Sought: the biaxial strain in the (0001) plane at which ZnSiO3 (R32) has a volume per atom of 9.178 Å³, within 0.020 Å³. Calculations with MACE-MPA-0 in MACE. Calculations can be run at -1, 0, +1 and +2 % and at no other settings.

First run at -1 % gives 9.043 Å³. Current value: too low. Because stretching a crystal usually gives it more volume, the search moves to 0 % and obtains 9.178 Å³. The search is complete after two runs, as this result lies within tolerance.